The aim was to find the thickness of a film with (11-20) faces at which AlGaSbP (P3m1) attained a mean nearest-neighbour distance of 2.376 Å within 0.003 Å. Calculations were performed with PBEsol in VASP 6.6.1. Only the settings 4.1, 8.2, 12.3 and 16.4 Å were available for the calculations.

At 16.4 Å, the initial run resulted in 2.431 Å. An extreme setting was used first, and its result was too high. This left settings on one side only. Of these, 12.3 Å was calculated next, with a result of 2.426 Å.

The last step went in the right direction but not far enough, so the next run was made further on, at 8.2 Å. It gave 2.416 Å. Continuing in the same direction beyond the last setting, a run at 4.1 Å gave 2.376 Å. The target of 2.376 Å was thus met within the tolerance, and no further runs were made.